To find which of 13 crystals that contain rubidium has an electronic permittivity of 2.649 within 0.070, I calculated the candidates one by one using VASP at the PBEsol level.

Earlier calculations provide the following values of the band gap for the candidates.

```
candidate     structure  band gap (eV)
CsRbPdCl6         F-43m           1.31
Rb2InAgF6         Fm-3m           1.52
RbKS3            Cmc2_1           1.31
Rb6Te2Se           Immm           1.85
RbNaS3           Cmc2_1           1.23
Rb2MgZnF6        P4/mmm           4.43
RbCdBr3        P6_3/mmc           2.68
CsRbMg2I3Br3      P-6m2           3.34
Rb3VO8            I-42m           1.11
RbScSe2            R-3m           1.26
Rb4I3F            Pm-3m           3.52
Rb4TiSe4          P-43m           2.19
Rb3KF4            Pm-3m           5.62
```

In earlier results for crystals that contain rubidium, those with a larger band gap mostly had a lower electronic permittivity. I relied on this when choosing the next candidate.

A first calculation for CsRbPdCl6 gave 3.621.

As the result was above the target, the next candidate needed a larger band gap. Rb4TiSe4, with 2.19 eV, gave 3.958.

The result for Rb4TiSe4 moved away from the target, against the rule of thumb, so the band gap is not all that counts. With the result too high, a larger band gap was called for, and Rb4I3F (3.52 eV) came next, giving 2.635.

Its value matches the target of 2.649 within the tolerance, so this is the crystal I was looking for.